# Finding the biaxial strain in the (0001) plane that gives NbMoTeSe3 (P3m1) a chosen mean nearest-neighbour distance

We want the biaxial strain in the (0001) plane that brings the mean nearest-neighbour distance of NbMoTeSe3 (P3m1) to 2.600 Å. A deviation of up to 0.001 Å is accepted. The runs use PBE+D3(BJ), in VASP 6.6.1. Only a fixed set of settings is allowed: -1.6, -0.8, 0, +0.8 and +1.6 %.

The first run is at -0.8 %. It gives 2.591 Å. The result so far is too low. Physics gives a guide here: stretching a crystal usually moves its atoms apart. Following it, we choose 0 % and obtain 2.595 Å.

Fit a straight line to the last two points. It meets the target at about +1.00 %. So the next run is at +0.8 %, the nearest setting, and gives 2.600 Å. The target is met, so the search finishes.